We search 15 crystals of space group P6_3/mmc for a volume per atom of 16.97 Å³. The tolerance is 0.90 Å³. Candidates are calculated one at a time with PBE in VASP. We already know the mean atomic mass of every candidate. It is listed below:

| candidate | mean atomic mass (u) |
|---|---|
| Sb3Se | 111.1 |
| ScC2 | 23.0 |
| GaAs3 | 73.6 |
| GaAsSe3 | 76.3 |
| LiOs2 | 129.1 |
| InSb | 118.3 |
| Sc3SiF | 36.4 |
| Pt2SnP | 135.0 |
| Be2S | 16.7 |
| GdN | 85.6 |
| MgO3 | 18.1 |
| W3Se | 157.6 |
| CsSm3 | 146.0 |
| Cl | 35.5 |
| InSb3 | 120.0 |

The trend holds within crystals of space group P6_3/mmc. Earlier results link a higher mean atomic mass to a larger volume per atom in most cases. So the mean atomic mass guides the choice.

Starting with GaAs3, we obtain 20.78 Å³. Above the target, so we move to a lower mean atomic mass. Sc3SiF (36.4 u) yields 16.63 Å³. This is the crystal we were looking for. Its result matches the target, 16.97 Å³.